**A search among crystals that contain indium for a given effective hole mass**

To identify which of 10 crystals that contain indium has an effective hole mass of 2.188 mₑ, within 0.090 mₑ, candidates are calculated singly with RPBE in SIESTA 5.4.2.

The table lists the band gap of the candidates, as obtained in earlier calculations.

```
candidate          band gap (eV)
ScAl2InO6 (R3)             3.136
AlInO3 (R3c)               2.050
AlIn3N4 (Cm)               0.340
Al3InO6 (R3)               3.273
Al2GaInO6 (R3)             2.705
La2InBiO6 (P-6m2)          1.440
AlInAs2 (R3m)              0.312
Al6InSb7 (R3m)             0.660
AlGaInN3 (Imm2)            1.005
AlGaInP3 (P3m1)            1.039
```

In earlier results for crystals that contain indium, the effective hole mass is mostly larger when the band gap is larger. This relation is used to select the next candidate. First, La2InBiO6 is calculated. Its effective hole mass is 1.198 mₑ. The result is too low. The next candidate, Al2GaInO6, has a larger band gap (2.705 eV) and gives 2.241 mₑ. The search ends here, since this crystal meets the target within the tolerance.